**Finding the pressure that gives Si5SnC4 (R3m) the wanted mean nearest-neighbour distance**

The task here is to find the pressure at which Si5SnC4 (R3m) has a mean nearest-neighbour distance of 1.934 Å, allowing 0.001 Å either way. The calculations use GFN1-xTB in tblite 0.8.0. The settings at which I am able to carry out runs are 0, 1.5, 3 and 4.5 GPa.

A run at 0 GPa comes first, and it yields 1.943 Å.

My result is too high at this point. Since pressure usually brings the atoms closer together, the next setting should be 3 GPa. It gives 1.932 Å.

The runs at 0 GPa and 3 GPa bracket the target. A run at 1.5 GPa, in between, gives 1.938 Å.

The search ends without a match. 1.5 GPa and 3 GPa are neighbouring settings whose results bracket 1.934 Å, yet both miss the tolerance. I report 3 GPa as the closest, at 1.932 Å, and a linear interpolation puts the target near 2.5 GPa.